**Which of the crystals of space group Fm-3m that contain oxygen has the lattice parameter a we want**

Here there are 13 crystals of space group Fm-3m that contain oxygen, and the goal is the one whose lattice parameter a comes to 7.847 Å, within 0.050 Å. Each candidate is calculated separately with SevenNet-0, using SevenNet 0.13.0. For every candidate the mean atomic mass is already known, and here it is:

```json
[
  {"candidate": "SrRu2SnO6", "mean atomic mass (u)": 50.45},
  {"candidate": "Ba2RuSnO6", "mean atomic mass (u)": 59.04},
  {"candidate": "Ba2ScNbO6", "mean atomic mass (u)": 50.85},
  {"candidate": "Mg2TaAlO6", "mean atomic mass (u)": 35.25},
  {"candidate": "Ca2TiRuO6", "mean atomic mass (u)": 32.51},
  {"candidate": "Y2TiAlO6", "mean atomic mass (u)": 34.87},
  {"candidate": "BaCaSn2O6", "mean atomic mass (u)": 51.08},
  {"candidate": "ZrNbPb2O6", "mean atomic mass (u)": 69.45},
  {"candidate": "Ca6Ge2SO", "mean atomic mass (u)": 43.38},
  {"candidate": "Ba2ScRuO6", "mean atomic mass (u)": 51.67},
  {"candidate": "TaInSn2O6", "mean atomic mass (u)": 62.92},
  {"candidate": "HfTiSn2O6", "mean atomic mass (u)": 55.98},
  {"candidate": "Ba2TlReO6", "mean atomic mass (u)": 76.12}
]
```

Among earlier results for crystals of space group Fm-3m that contain oxygen, those with a higher mean atomic mass mostly have a larger lattice parameter a, so that is what guides the choice here. The first calculation is for TaInSn2O6, and the result is 8.250 Å. The result is too high, so a crystal with a lower mean atomic mass comes next: HfTiSn2O6, with a mean atomic mass of 55.98 u. It gives 8.087 Å. The linear estimate from the last two results is a mean atomic mass of about 45.76 u. Of those left, Ca6Ge2SO is nearest, with 43.38 u, and it comes out at 9.980 Å. The result for Ca6Ge2SO moved away from the target, against the rule of thumb, so the mean atomic mass isn't the whole story. Still, the search goes on. We're above the target, so we pick Ca2TiRuO6, whose mean atomic mass of 32.51 u is lower. That gives 7.818 Å. So the search stops here, since this crystal is the one we were after, found after four runs.